Here I determine, with PBE calculations in VASP 6.6.1, the strain along [0001] under uniaxial stress at which MgB2 (P6/mmm) has a c-axis Drude plasma energy of 7.111 eV within 0.030 eV. I could only run the calculations at -1.6, -0.8, 0, +0.8 and +1.6 %.

My first run is at -0.8 % and yields 6.942 eV. Too low so far. Since a single run does not fix the direction, I run at +0.8 % as well and get 6.602 eV. A linear estimate from the last two runs puts the target near -1.60 %, so I run at -1.6 %, the closest available setting. It gives 7.098 eV. It meets the target of 7.111 eV within the tolerance, so I made no further runs.